Which strain along [001] under uniaxial stress gives SrTiO3 (I4/mcm) the wanted volume per atom

The goal is the strain along [001] under uniaxial stress that brings the volume per atom of SrTiO3 (I4/mcm) to 11.779 Å³, with a tolerance of 0.010 Å³. The runs use PBEsol in the unnamed plane-wave code. The search is limited to the settings -1, 0, +1 and +2 %.

A first run at 0 % returns 11.756 Å³. Because stretching a crystal usually gives it more volume, a result that is too low points to +1 % as the next setting. That run gives 11.805 Å³. The search ends without a match. 0 % and +1 % are adjacent settings whose results enclose the target of 11.779 Å³, but neither lies within the tolerance. The best result comes from 0 %, which gives 11.756 Å³. Interpolating linearly, the target corresponds to about +0.5 %.